**Determination of the thickness of a film with (11-20) faces at which AlBP2 (P3m1) attains a target ionisation energy**

The thickness of a film with (11-20) faces at which the ionisation energy of AlBP2 (P3m1) reaches 5.55 eV, within 0.05 eV, was sought by calculations at the PBE level with VASP. The geometries used were obtained from a preceding relaxation with PBEsol. No runs can be carried out except at 3.5, 7, 10.5 and 13.9 Å.

The starting point was 7 Å, for which 5.23 eV was found. With the value below the target and only one run available, a second point was required. At 10.5 Å, 4.80 eV was obtained. The last step went in the wrong direction. The next run was therefore made on the other side, at 3.5 Å, and gave 5.55 eV. The target of 5.55 eV is thus met within the tolerance, and the search is ended after three runs.